A target band gap among crystals that contain cadmium

Which of the 10 crystals that contain cadmium has a band gap of 0.497 eV, within 0.070 eV, is found by calculating candidates in turn with PBE in Quantum ESPRESSO. The structures used here are those relaxed with PBEsol.

For each candidate, the mean atomic mass is already available:

```
candidate	structure	mean atomic mass (u)
CdPbSbP	R3m	118
CdHg2Te3	Imm2	149
MgZnCd2O4	P3m1	47
CdPb3Se2S2	R3m	120
MgCdH3F	Amm2	26
Cd3HgSe4	P3m1	107
CdHg2S3	Cm	102
CdSeO3	Pnma	48
Cd10Se9S	Cm	93
Cd2TeS	P-4m2	96
```

The choice is guided by earlier results for crystals that contain cadmium: in these, a higher mean atomic mass mostly comes with a smaller band gap.

The first candidate is CdHg2Te3. Its band gap comes out at 0.000 eV. Too low. Next is a crystal with a lower mean atomic mass, namely CdPb3Se2S2 (120 u), which gives 0.501 eV. This crystal meets the target 0.497 eV within the tolerance, so it is the one sought. The search ends after two runs.